How to find the pressure that gives PbZrO3 (cubic perovskite) a wanted band gap

We want to find the pressure at which PbZrO3 (cubic perovskite) has a band gap of 2.42 eV, allowing 0.01 eV either way. Each run is a calculation with PBE in Quantum ESPRESSO 7.5. Runs are available at 0, 4, 8 and 12 GPa and at no other settings.

Our starting point is 0 GPa, which gives 2.34 eV. The value from the first run, made at the end of the range, is too low. The remaining settings all lie on one side, so 8 GPa comes next. It yields 2.47 eV. A straight line through the last two runs reaches the target at about 4.9 GPa. The nearest available setting is 4 GPa, which gives 2.42 eV. That result is close enough to 2.42 eV, and we can stop.